At what thickness of a film with (110) faces does AlSb (zinc blende) have an ionisation energy of 4.866 eV, to within 0.003 eV? I find out with calculations in GPAW 26.7.0, using PBEsol. For this question I am restricted to runs at 4.4, 8.7, 13.1 and 17.4 Å.

At 4.4 Å the result is 5.173 eV. The first run used a setting at one end of the available range, and its result was too high. Only the settings on one side of it are left, so I run 8.7 Å next. It gives 4.907 eV.

The direction was right but the step too short. At 13.1 Å, further on, the result is 4.873 eV. The last step went the right way but not far enough, so I go on to 17.4 Å. It gives 4.865 eV. With this value inside the tolerance, the search is complete after four runs.

For reference, here are all the runs described so far, in the order they were made.

| thickness (Å) | ionisation energy (eV) |
|---|---|
| 4.4 | 5.173 |
| 8.7 | 4.907 |
| 13.1 | 4.873 |
| 17.4 | 4.865 |